# Matching the film height of GeSb2Te2Se2 (single layer) to a target by changing the strain along the line at right angles to a shortest lattice vector under uniaxial stress

The aim is to find the strain along the line at right angles to a shortest lattice vector under uniaxial stress at which GeSb2Te2Se2 (single layer) has a film height of 11.10 Å, to within 0.01 Å. Calculations use rVV10 in the unnamed code. The available settings are -2, -1, 0, +1 and +2 %. No other settings can be run.

First run: 0 %, giving 11.02 Å. This lies below the target. A second setting, +1 %, is tried to find the direction. The result is 10.99 Å. A linear estimate from the last two runs puts the target near -2.7 %. We run at -2 %, the closest setting, and get 11.10 Å. At -2 %, the result of 11.10 Å lies within tolerance of the target. The search ends here.